Finding the biaxial strain in the (001) plane at which Cu3Se2 (P-42_1m) reaches a target volume per atom

Which biaxial strain in the (001) plane gives Cu3Se2 (P-42_1m) a volume per atom of 17.89 Å³, within 0.02 Å³? Runs with PET-OMat-S in UPET are carried out until this is settled. Only the settings 0, +0.75, +1.5 and +2.25 % can be used in the calculations.

A first calculation is made at 0 %. The result is 17.66 Å³. The value obtained so far is too low. Since stretching a crystal usually gives it more volume, the next run uses +1.5 %, which gives 17.89 Å³. This result lies within the tolerance of the target, and the search ends here.